## Searching among crystals of space group P4/mmm for a target Young's modulus

Which of 12 crystals of space group P4/mmm has a Young's modulus of 252.72 GPa, within 7.00 GPa? The Young's modulus is calculated for one candidate at a time with MACE-MPA-0 in MACE. The table below lists the volume per atom of the candidates, as obtained in earlier calculations.

\begin{tabular}{lr}
\hline
candidate & volume per atom (Å³) \\
\hline
Ba3ZrPb2O9 & 16.1 \\
HfCrN2 & 10.4 \\
Mn2Zn3Ni & 13.1 \\
Ti2CuRh & 14.7 \\
Ba2TaInO6 & 14.9 \\
Ti2AlGa & 15.9 \\
Cs2GaAuI6 & 41.6 \\
Sr2TiCrO6 & 12.1 \\
TiSnPb2O6 & 13.2 \\
LuAl2BiO6 & 10.4 \\
La2Al8Fe & 19.7 \\
Ba3Zr2TaO9 & 15.0 \\
\hline
\end{tabular}

The choice of the next candidate follows a tendency seen in earlier results for crystals of space group P4/mmm, where a larger volume per atom mostly goes with a lower Young's modulus.

We start with Mn2Zn3Ni, which gives 136.26 GPa. The value falls short of the target, so we turn to a smaller volume per atom and calculate HfCrN2 (10.4 Å³), which yields 254.59 GPa. This value agrees with the target of 252.72 GPa within the tolerance, so this crystal is the one looked for.